Calculations with UPET at the PET-OMAD-S level are used to find the strain along [0001] under uniaxial stress at which ZrTa6C7 (R-3m) has a uniaxial stress of 2.5 GPa ± 0.6 GPa. Calculations are available only at -2, -1, +1 and +2 %.

Starting value: -6.3 GPa at -2 %. +1 % is chosen next. The value so far is too low, and more stretching needs more tensile stress. The run with +1 % gives 2.8 GPa. The result matches 2.5 GPa within the tolerance. The search ends after two runs. Interpolating between the calculated points gives about +0.90 % for exactly 2.5 GPa.